For a set of 13 crystals that contain cadmium, the task is to find one with a maximum zone-centre phonon frequency without LO shift of 263.1 cm⁻¹, within 20.0 cm⁻¹. Candidates are calculated one by one with PBEsol in VASP. Earlier calculations provide the bulk modulus of each candidate, as listed below.

| candidate | structure | bulk modulus (GPa) |
|---|---|---|
| Zn2CdSb2 | P-3m1 | 55 |
| Zn2BeCd3S6 | P3m1 | 69 |
| ZnCd2S3 | I-4m2 | 67 |
| Cd6TeS5 | P31m | 57 |
| MgZnCd3Te5 | R3m | 42 |
| CdPbO3 | R-3 | 125 |
| LiLaCdAs2 | Pmmm | 65 |
| HgCdTe2 | P-4m2 | 42 |
| Cd2TeS | R-3m | 67 |
| MgCdTe2 | I-42d | 39 |
| ZrCdAg2 | Heusler | 119 |
| CaCdSi2O6 | C2/c | 99 |
| ZnCd2HgSe4 | P-4m2 | 55 |

For crystals that contain cadmium, earlier results show that a higher bulk modulus mostly goes with a higher maximum zone-centre phonon frequency without LO shift, and the choice of candidates followed this trend. The first calculation, for CaCdSi2O6, gives 1047.2 cm⁻¹. This is too high, so a crystal with a lower bulk modulus is next: MgCdTe2, whose bulk modulus is 39 GPa. It gives 256.3 cm⁻¹. MgCdTe2 reaches the target with 256.3 cm⁻¹, and the search stops after two runs.